For Ba2MgWO6 (Fm-3m), I look for the biaxial strain in the (001) plane that brings the maximum zone-centre phonon frequency without LO shift to 816.5 cm⁻¹, with a tolerance of 1.0 cm⁻¹. Each run is a PBEsol calculation in VASP. The settings at which I am able to carry out runs are -1.6, -0.8, 0, +0.8 and +1.6 %.

I begin at 0 %, which gives 808.8 cm⁻¹. That is too low, and a single run does not tell me which way to go, so I make a second run at −0.8 %. It gives 816.5 cm⁻¹. That is close enough to the target of 816.5 cm⁻¹, and I stop after two runs.